At which pressure does the volume per atom of TiSi4C5 (R3m) come to 10.39 Å³, within 0.02 Å³? Runs with SevenNet-l3i5+D3(BJ) in SevenNet were made to find out. Only the settings 0, 2, 4 and 6 GPa were available for the runs.

A first run at 0 GPa gave 10.74 Å³.
Because pressure lowers the volume per atom and the value so far was too high, the setting 2 GPa was tried next. It gave 10.62 Å³.
From the last two runs, a linear estimate pointed to about 5.8 GPa. At 6 GPa, the nearest setting available, the result was 10.40 Å³.
With this the target was reached within the tolerance. The search took three runs in total.